I have 10 crystals that contain potassium to choose from, and I want one with a formation energy of -1.960 eV/atom within 0.050 eV/atom. I compute the formation energy for one candidate at a time, with RPA@r2SCAN in VASP. I did not relax the structures in this step. They come from an earlier relaxation with HSE06. The mean atomic mass of each candidate is already known and is listed below.

```
candidate         structure  mean atomic mass (u)
KTaO3                   R-3                    54
KNaTa2O6             P4/mmm                    52
KNaNb2O6             P4/mmm                    34
KN3                    R-3m                    20
KLi7O4                P-43m                    13
KTaO3      cubic perovskite                    54
KNbO3                  P4mm                    36
KNaTaNbO6              Pmmm                    43
KNbO3      cubic perovskite                    36
KGaO2                  R-3m                    35
```

Among crystals that contain potassium, earlier results show that a higher mean atomic mass mostly goes with a lower formation energy. I let this guide which candidate to try.

The first candidate is KTaO3 (cubic perovskite), with a formation energy of -2.878 eV/atom. Since the result is too low, I moved to KNaTaNbO6, whose mean atomic mass is lower at 43 u. The result is -2.750 eV/atom. The value is too low. So the next pick is KGaO2, whose mean atomic mass is lower, at 35 u. It gives -1.955 eV/atom. With -1.955 eV/atom for KGaO2, the target of -1.960 eV/atom is met. In all I made three runs.